The search covers 8 crystals that contain zinc, with a target maximum zone-centre phonon frequency without LO shift of 575 cm⁻¹ and a tolerance of 20 cm⁻¹. The maximum zone-centre phonon frequency without LO shift of one candidate at a time is calculated with r2SCAN+D3(BJ)-ATM in the unnamed plane-wave code.

Earlier calculations give the following values of volume per atom for the candidates.

```
candidate	structure	volume per atom (Å³)
ZnGeO3	R-3	9.802
Zn2SiSnO6	R3	9.739
ZnSe	zinc blende	22.459
MgZnO2	R3m	11.720
ZnCdSe2	P-4m2	25.325
ZnTe	zinc blende	28.165
ZnSe	P4_2/mnm	23.603
TiZnO3	R-3	10.232
```

The choice of candidates follows a trend seen in earlier results for crystals that contain zinc, where a larger volume per atom mostly goes with a lower maximum zone-centre phonon frequency without LO shift.

For TiZnO3, the first candidate, the maximum zone-centre phonon frequency without LO shift comes out as 709 cm⁻¹. This is above the target, so the next candidate has a larger volume per atom: MgZnO2, with a volume per atom of 11.720 Å³. It gives 561 cm⁻¹. The result agrees with the target of 575 cm⁻¹ within the tolerance. The search ends with this crystal.